### Finding the pressure that gives VWO5 (I4mm) the wanted lattice parameter a

For VWO5 (I4mm) we search for the pressure that gives a lattice parameter a of 5.087 Å within 0.001 Å. Each run is a PBEsol calculation in SIESTA 5.4.2. The setup allows runs at 0, 1.5, 3 and 4.5 GPa and at nothing in between.

The first run, at 0 GPa, gives 5.093 Å. The value so far is too high. Since pressure usually shortens the lattice parameters, the next setting to try is 1.5 GPa, which gives 5.087 Å. That meets the target of 5.087 Å within the tolerance, so no further runs are needed.